Search among 11 crystals of space group Cm for a band gap of 0.38 eV within 0.08 eV, calculating one candidate at a time with LDA in Quantum ESPRESSO. The input structures are r2SCAN relaxed structures. Known mean atomic mass of the candidates:

```
candidate    mean atomic mass (u)
Ta2Nb2CN3                   75.22
WMo2Si5Ge                   65.42
Cd2SeS                      83.96
CaMg3Se4                    53.61
Zn2SeS                      60.45
Mg4BeCdTe6                  82.02
Zr2HfMoC4                   63.12
Hg2SeS                     128.05
AlBN2                       16.45
Ge3Sb2Te3S3                 85.49
WMoSb2P2                    97.54
```

In earlier results for crystals of space group Cm, the band gap is mostly smaller when the mean atomic mass is higher. This is used to pick candidates. First candidate: Hg2SeS, band gap 0.00 eV. The result is too low, so WMoSb2P2 follows, its mean atomic mass lower at 97.54 u. Result 0.00 eV. The value lies below the target, and a candidate with a lower mean atomic mass is taken: Ge3Sb2Te3S3 (85.49 u), which gives 0.34 eV. That meets the target. The search ends with this crystal after three runs.